Which of 15 films with (10-10) faces has a surface energy of 2.05 J/m², within 0.09 J/m²? Candidates are calculated one at a time, using PET-OMat-S in UPET 0.3.1.

Earlier calculations give the mean nearest-neighbour distance of each candidate:

| candidate | crystal structure | film | mean nearest-neighbour distance (Å) |
|---|---|---|---|
| ScInN2(10-10) | R-3m | 5.6 Å | 2.100 |
| CdPbSe2(10-10) | P6_3mc | 3.7 Å | 2.686 |
| MnSb(10-10) | NiAs type | 10.6 Å | 2.704 |
| TaC(10-10) | P6_3mc | 11.8 Å | 2.057 |
| Pb6SeS5(10-10) | P-3m1 | 10.9 Å | 2.789 |
| BN(10-10) | wurtzite | 8.8 Å | 1.501 |
| ZrN(10-10) | NiAs type | 8.2 Å | 2.256 |
| Ni(10-10) | hcp | 17.2 Å | 2.450 |
| Mn3Ir(10-10) | P6_3/mmc | 4.4 Å | 2.358 |
| MgTe(10-10) | P6_3mc | 7.9 Å | 2.766 |
| CaNi2Si(10-10) | P6_3/mmc | 6.8 Å | 2.443 |
| Hf2S(10-10) | P6_3/mmc | 8.8 Å | 2.567 |
| Al5Mo(10-10) | P6_322 | 12.7 Å | 2.712 |
| Zr2HfCN2(10-10) | P-3m1 | 11.2 Å | 2.185 |
| MoN(10-10) | P6_3/mmc | 5.0 Å | 2.107 |

Earlier results for films with (10-10) faces show a trend. Those with a larger mean nearest-neighbour distance mostly have a lower surface energy. This guides the choice.

Candidate one is Al5Mo(10-10). Result: 1.91 J/m². The result is too low. Next is CdPbSe2(10-10), with a smaller mean nearest-neighbour distance (2.686 Å). It gives 0.22 J/m². The result for CdPbSe2(10-10) moved away from the target. This goes against the rule of thumb. The mean nearest-neighbour distance alone does not decide the outcome. With the result too low, the next pick was TaC(10-10), whose mean nearest-neighbour distance was smaller at 2.057 Å. It gave 1.81 J/m². The result falls short of the target. So the search moves to a smaller mean nearest-neighbour distance, picking BN(10-10) (1.501 Å). The result is 2.03 J/m². This crystal fits the requirement. No further candidates are needed.